# Looking among single layers for one with a given ionisation energy

The question is which of 10 single layers has an ionisation energy of 5.621 eV, within 0.080 eV. The ionisation energy is calculated for one candidate at a time with LAK in VASP. These calculations start from structures that had already been relaxed with PBE+D3(BJ). Earlier calculations already give the band gap for every candidate, as listed here:

| candidate | band gap (eV) |
|---|---|
| PbI2 | 3.2 |
| In2SeS | 2.3 |
| Sb2Te3 | 0.9 |
| Sc2Te3 | 0.8 |
| BiSb3Te6 | 1.0 |
| Ge2CO2 | 2.4 |
| ZrHfSe2S2 | 1.1 |
| WSe2 | 1.8 |
| TiSn4S10 | 1.2 |
| InS | 2.6 |

Among single layers, earlier results indicate that a larger band gap usually goes with a higher ionisation energy. That trend is used to guide the search. Starting with Sb2Te3, the calculation gives 4.788 eV. As the result lies below the target, the search continues with WSe2, where the band gap is larger at 1.8 eV, and obtains 5.194 eV. From a straight line through the last two points, the target should lie at a band gap of around 2.7 eV. InS, at 2.6 eV, is the closest of those left and gives 6.795 eV. The result is too high, so a crystal whose band gap is smaller comes next. That is In2SeS (2.3 eV), which gives 5.853 eV. Unfortunately this one ends without a hit. Every result so far, read together with the rule that steered the search, points to a band gap between 1.8 eV and 2.3 eV, and none of the candidates we haven't tried yet lies in that range. For the record, In2SeS came closest to 5.621 eV with 5.853 eV.